PBE+D3 calculations in SIESTA, one candidate at a time, are used to find which of 8 films that contain arsenic has an ionisation energy of 5.396 eV to within 0.020 eV. The calculations used structures previously relaxed with PBEsol.

The candidates and their band gaps, as found in earlier calculations, are as follows.

```
candidate,crystal structure,film,band gap (eV)
Al2In3As5(100),Imm2,4.2 Å,1.732
In5SbAs4(100),I-4m2,6.6 Å,0.241
GaAlAs2(11-20),P3m1,6.0 Å,0.880
Ga5AsP4(11-20),R3m,3.9 Å,1.821
Al3Ga2SbAs4(11-20),R3m,8.2 Å,0.937
GaIn2As3(11-20),P3m1,6.3 Å,0.411
Al3Ga2As3P2(100),Imm2,7.9 Å,1.089
AlAs(110),zinc blende,10.0 Å,0.768
```

In earlier results for films that contain arsenic, band gap and ionisation energy mostly rise together: a larger band gap goes with a higher ionisation energy. The next candidate is chosen on that basis.

First candidate: AlAs(110), ionisation energy 5.231 eV. The result is too low. Moving to a larger band gap, Al3Ga2As3P2(100) at 1.089 eV gives 5.147 eV. Al3Ga2As3P2(100) does not follow the trend in band gap and moves away from the target. Proceeding with the remaining candidates. To bring the value up, Al2In3As5(100) is chosen for its larger band gap (1.732 eV). Result: 5.251 eV. Too low. Ga5AsP4(11-20), whose band gap is 1.821 eV, is larger in band gap and gives 5.407 eV. This crystal is the one that was looked for, and the search ends.